# Search over strain along [111] under uniaxial stress for a chosen transverse strain of CaF2 (fluorite)

Question: at which strain along [111] under uniaxial stress does the transverse strain of CaF2 (fluorite) reach -0.151 %, within 0.030 %? I answer it with HSE06 calculations in VASP 6.6.1. Runs are possible at -1, -0.5, +0.5 and +1 % only, so I have to work with those points.

At -1 % the first run gives 0.336 %. A crystal that is stretched in one direction usually shrinks across it. With the current value too high, that points me to +0.5 %, and the run there gives -0.157 %. Close enough to -0.151 %. I stop the search after two runs.